The question addressed by these PBE calculations in VASP is at which share of Si replaced by Ge the density of states near the Fermi level of WSi2 (I4/mmm) equals 0.205 states/eV per atom, within a tolerance of 0.010 states/eV per atom. Runs can be performed at 0, 33.3, 66.7, 83.3 and 100 %, and at no settings in between.

The first run, at 83.3 %, gives 0.257 states/eV per atom.
The value is above the target. Since one run alone does not indicate the direction, a second calculation follows at 100 %, yielding 0.281 states/eV per atom.
According to a straight line through the previous two runs, the target lies at about 47 %. At 33.3 %, the setting closest to this, the calculation gives 0.184 states/eV per atom.
As the target lies between the results for 33.3 % and 83.3 %, we choose 66.7 %, in between, and obtain 0.233 states/eV per atom.
Both neighbouring settings, 33.3 % and 66.7 %, miss the tolerance, although the target of 0.205 states/eV per atom lies between their results. The search therefore reports 33.3 % as the closest, with 0.184 states/eV per atom. Interpolating linearly between the two results gives an estimate of about 48 %.

All runs are collected in the following table in the order in which they were carried out.

```
share replaced (%)  DOS within 0.4 eV of the Fermi level (states/eV per atom)
83.3                                                                    0.257
100                                                                     0.281
33.3                                                                    0.184
66.7                                                                    0.233
```